Which of 14 films with (111) faces has a work function of 5.091 eV within 0.070 eV? The work function is calculated with PBE in the unnamed code, one candidate at a time. Earlier calculations give the following values of mean nearest-neighbour distance for the candidates.

| candidate | crystal structure | film | mean nearest-neighbour distance (Å) |
|---|---|---|---|
| FeNi6Pt(111) | – | 8 Å, Fe at the surface | 2.4989 |
| Ta9Nb2(111) | – | 10 Å, Nb at the surface | 2.7462 |
| In(111) | bcc | 7.7 Å | 3.1699 |
| PdSe2(111) | Pa-3 | 7.3 Å | 2.5157 |
| Ti2Ta9(111) | – | 10 Å, Ti at the surface | 2.7212 |
| Cu3Pt(111) | Cu3Au type | 8.6 Å | 2.6031 |
| LaPd3(111) | Cu3Au type | 4.9 Å | 2.8531 |
| TaIr3(111) | Cu3Au type | 6.8 Å | 2.7058 |
| Tl2WCl6(111) | Fm-3m | 17.4 Å | 2.6001 |
| Cs2MoCl6(111) | Fm-3m | 12.2 Å | 2.6850 |
| Ga2Fe3Ni3(111) | – | 8 Å, Ni at the surface | 2.4980 |
| CoSi2(111) | fluorite | 15.5 Å | 2.3072 |
| Ni3Pt(111) | – | 8 Å, Pt at the surface | 2.5424 |
| Ga2Fe3Pt3(111) | – | 8 Å, Pt at the surface | 2.5588 |

For films with (111) faces, earlier results indicate that the work function is mostly smaller where the mean nearest-neighbour distance is larger. This guides the choice. First, Ga2Fe3Pt3(111) is calculated, giving 4.825 eV. This is too low, so a crystal with a smaller mean nearest-neighbour distance follows: Ga2Fe3Ni3(111) (2.4980 Å), which gives 4.715 eV. The result for Ga2Fe3Ni3(111) runs against the rule of thumb and lies further from the target, so more than the mean nearest-neighbour distance matters. We continue. Being too low, the result calls for a smaller mean nearest-neighbour distance. CoSi2(111), with 2.3072 Å, gives 5.085 eV. This crystal matches the target of 5.091 eV within tolerance and is the one sought, found after three runs.